For Ga6In2As5N3 (Pm), the share of Ga replaced by Al that gives a formation energy of -0.42 eV/atom, within 0.02 eV/atom, is sought with r2SCAN calculations in the unnamed plane-wave code. The search is limited to runs at 0, 33.3, 66.7, 83.3 and 100 %.

The first run, at 83.3 %, gives -0.51 eV/atom. Too low so far. With a single run the direction is unknown, so 100 % is tried next: -0.56 eV/atom. A straight line through the last two runs reaches the target at about 53 %. The nearest available setting, 66.7 %, gives -0.42 eV/atom. That is close enough to -0.42 eV/atom, within tolerance, so no further run is made.